We want to find the share of Si replaced by C that brings the Young's modulus of Si3Ge (P-4m2) to 176 GPa, within 10 GPa. The Young's modulus is calculated with PBEsol, using GPAW. Runs are possible at 0, 33.3, 50, 83.3 and 100 % and at no other setting.

The first run, at 0 %, gives 144 GPa. The starting setting sat at the edge of what is available, and the value it produced is too low. That leaves only settings on one side. Running 33.3 % next gives 218 GPa. The search ends without a setting inside the tolerance. Settings 0 % and 33.3 % are neighbours, and their results bracket 176 GPa without either falling within range. Of the two, 0 % comes closest with 144 GPa. Interpolating linearly between them puts the target at about 14 %.